The aim is to determine the strain along [110] under uniaxial stress at which the volume per atom of La2MgGe2 (P4/mbm) reaches 24.88 Å³ to within 0.02 Å³. The question is addressed through calculations with PBEsol in Quantum ESPRESSO. Runs were possible at -3, -2, -1 and 0 % only, and the discussion below is confined to these settings.

The first calculation, at 0 %, gives 25.19 Å³.

At -1 %, the calculation gives 25.04 Å³. This setting was selected because the preceding value was too high and because stretching a crystal usually gives it more volume.

A straight line through the last two results reaches the target at about -2.1 %. The nearest available setting is -2 %, which gives 24.89 Å³.

The result agrees with the target of 24.88 Å³ to within the tolerance, so no further runs are required.